## Search over biaxial strain in the (0001) plane for a target mean nearest-neighbour distance in ZnCdSe2 (R3m)

At which biaxial strain in the (0001) plane does the mean nearest-neighbour distance of ZnCdSe2 (R3m) come to 2.500 Å, within 0.001 Å? The question was answered with Stillinger-Weber calculations carried out in LAMMPS 22 Jul 2025. Runs are available at -1, 0, +1 and +2 % and at no other settings, which means the setting in question can only be one of these.

Starting at 0 %, the calculation gives 2.494 Å. It is known that stretching a crystal usually moves its atoms apart. With the current value too low, this pointed the search toward +2 %, and the run there gave 2.508 Å.

Drawing a straight line through the two most recent points puts the target at roughly +0.9 %, and the run at +1 %, the nearest available setting, yields 2.501 Å. The target of 2.500 Å is reached at +1 %, which gives 2.501 Å, after three runs.